**Finding the strain along [11-20] under uniaxial stress that gives AlN (wurtzite) a chosen phonon-limited electron mobility at 300 K across the stress**

Using Quantum ESPRESSO with PBEsol, we search for the strain along [11-20] under uniaxial stress giving AlN (wurtzite) a phonon-limited electron mobility at 300 K across the stress of 749 cm²/(V s), within 2 cm²/(V s). For the mobility, the bands were fitted to HSE06 in VASP, and the electron–phonon couplings come from a GGA in Quantum ESPRESSO. The available settings are -0.75, 0, +0.75 and +1.5 %, and runs are limited to these.

Starting at 0 %, the calculation yields 739 cm²/(V s). The value is below the target. With only one point, the direction is unclear, so we try +0.75 % and get 725 cm²/(V s). Next, a linear estimate: about -0.54 %. The nearest available setting is -0.75 %, and it gives 749 cm²/(V s). This lies within the tolerance of the target, so the search ends after three runs.